One at a time, 12 crystals of space group P-3m1 are calculated with SevenNet-l3i5 in SevenNet 0.13.0 until one shows a bulk modulus of 152 GPa, within 6 GPa.

Listed below is the volume per atom of each candidate, taken from earlier calculations.

```json
[
  {"candidate": "La2YAl3O9", "volume per atom (Å³)": 10.82},
  {"candidate": "Rb2ZnPtCl6", "volume per atom (Å³)": 26.87},
  {"candidate": "Cu2HgSiO4", "volume per atom (Å³)": 12.51},
  {"candidate": "Rb3Ta2NbO9", "volume per atom (Å³)": 13.59},
  {"candidate": "In3Te2S", "volume per atom (Å³)": 28.04},
  {"candidate": "Ga3Te2S", "volume per atom (Å³)": 23.88},
  {"candidate": "Ti3Ni2", "volume per atom (Å³)": 15.61},
  {"candidate": "ZnCd2F6", "volume per atom (Å³)": 12.87},
  {"candidate": "Al3Te2S", "volume per atom (Å³)": 21.81},
  {"candidate": "AlInCu2O4", "volume per atom (Å³)": 12.15},
  {"candidate": "Al2Pt9Ge", "volume per atom (Å³)": 15.25},
  {"candidate": "Fe3Co2Ni", "volume per atom (Å³)": 10.99}
]
```

Since earlier results for crystals of space group P-3m1 show a larger volume per atom mostly going with a lower bulk modulus, the candidates are chosen accordingly.

1. For Al3Te2S, the first candidate, the result is 56 GPa.
2. The value falls short, so the choice falls on a smaller volume per atom: Cu2HgSiO4 (12.51 Å³) yields 146 GPa.

Since this is within the tolerance of the target value, this crystal is the one that was looked for, found after two runs.